This section records a search among 11 crystals of space group Imm2 for one with an effective electron mass of 1.681 mₑ, with a tolerance of 0.060 mₑ. Candidates are calculated one after another with PBEsol using VASP 6.6.1. Values of the minimum direct gap for all candidates, obtained in earlier calculations, are collected in the table below.

```
candidate   minimum direct gap (eV)
Mg2HgSeS2                      1.33
LaSc3O6                        3.57
SrCaTi2O6                      2.27
Al3GaInAs5                     0.90
AlGaInAs3                      0.45
Al2InP2N                       0.84
SrSc2TiO6                      2.93
ZrHfSnPbO6                     2.02
ZnCd2Te3                       0.76
MgSc2HfO6                      3.01
AlGaIn3P5                      1.08
```

For crystals of space group Imm2, previous results indicate that the minimum direct gap and the effective electron mass tend to rise together, a larger minimum direct gap mostly accompanying a larger effective electron mass. The next candidate is chosen with this in mind.

1. For AlGaInAs3, the first candidate, the effective electron mass comes out at 0.037 mₑ.
2. Since the result falls short of the target, SrCaTi2O6 is chosen next for its larger minimum direct gap of 2.27 eV. Its value is 0.723 mₑ.
3. Too low, so the search moves to a larger minimum direct gap. MgSc2HfO6, at 3.01 eV, yields 0.789 mₑ.
4. That falls short, so the next candidate is LaSc3O6, with a larger minimum direct gap of 3.57 eV. The calculation gives 1.684 mₑ.

The search therefore ends here, after four runs, with this crystal as the answer.